For Ag2O (Pn-3m), which pressure brings the volume per atom to 17.3 Å³, within 0.1 Å³? Each trial is a SevenNet-0 calculation in SevenNet. The available settings are 0, 3, 6 and 12 GPa. There are no runs at any other setting.

Starting point: 0 GPa, which gives 18.9 Å³. We know that pressure lowers the volume per atom. With the current value too high, that points to 6 GPa, and the run there gives 17.4 Å³. That is within the tolerance, so the search stops here.